Searching crystals that contain niobium for a given formation energy

We want to find, among 16 crystals that contain niobium, a crystal with a formation energy of −1.3718 eV/atom, allowing 0.1000 eV/atom either way. The formation energy is calculated one candidate after another with PBE in SIESTA.

For each candidate, the volume per atom has been calculated before, and we gather these values in the table below.

| candidate | structure | volume per atom (Å³) |
|---|---|---|
| NbPO4 | Cmcm | 11.3 |
| K2TaNbO6 | Fm-3m | 13.0 |
| NbBO4 | I4_1/amd | 9.1 |
| NbAl2Ni | I-4m2 | 14.9 |
| Zr7Nb2 | P-6m2 | 22.1 |
| TaNb3 | Fm-3m | 18.2 |
| TaNb3N4 | P-6m2 | 10.8 |
| TiTaNb2 | P4mm | 17.9 |
| HfTiNbRuN4 | P2/m | 10.7 |
| ScNbFe2Mo2 | Imm2 | 15.4 |
| NbAlC2 | P3m1 | 12.6 |
| NbV3O8 | Cmmm | 10.5 |
| Ta5NbN6 | Cm | 11.6 |
| KNbO3 | Amm2 | 13.4 |
| NbAlCoRu | P4mm | 14.1 |
| NbVO4 | Pc | 11.2 |

For crystals that contain niobium, earlier results indicate that volume per atom and formation energy mostly rise together: those with a larger volume per atom tend to have a higher formation energy. We let this steer the search.

We start with NbPO4, for which the calculation gives −2.1852 eV/atom. The value lies below the target, so the next candidate should have a larger volume per atom. We take NbAlCoRu, with 14.1 Å³, and obtain −0.4206 eV/atom. A straight line through the last two results puts the target at a volume per atom of about 12.6 Å³. Of the candidates left, NbAlC2 comes nearest with 12.6 Å³, and it gives −0.0159 eV/atom. The step to NbAlC2 went against the rule of thumb and away from the target. The volume per atom alone does not settle the matter, so we go on. Since the result is too high, we choose Ta5NbN6, whose volume per atom of 11.6 Å³ is smaller. The calculation gives −1.3761 eV/atom. With this result the search ends, since the crystal matches the target of −1.3718 eV/atom.